## Matching a target band gap in ScAlInN3 (P3m1) by varying the strain along [0001] under uniaxial stress

This search looks for the strain along [0001] under uniaxial stress that brings the band gap of ScAlInN3 (P3m1) to 1.475 eV, with a tolerance of 0.010 eV, using PBEsol calculations run in VASP. The calculations are restricted to the following settings: 0, +1, +2 and +3 %.

The first run, at 0 %, gives 1.617 eV.

Since the value from the first run is too high and that run already used the end of the range, every remaining candidate lies on one side. The next candidate, +2 %, gives 1.475 eV.

This is within the tolerance, so +2 % is the answer, with a value of 1.475 eV.